At which biaxial strain in the (001) plane does the volume per atom of Mn2SeSO8 (Amm2) reach 13.007 Å³, within 0.020 Å³? To answer this, calculations with PBE in VASP 6.6.1 are run at several settings. Runs can be made at -1, 0, +1 and +2 %, but not at values in between or beyond these.

A first calculation at 0 % returns 13.171 Å³.

The result up to this point is too high. It is known that stretching a crystal usually gives it more volume, so the setting has to be shifted accordingly, and with -1 % the calculation gives 13.018 Å³. Since this is within the tolerance, no further runs are needed, and the search ends after two runs.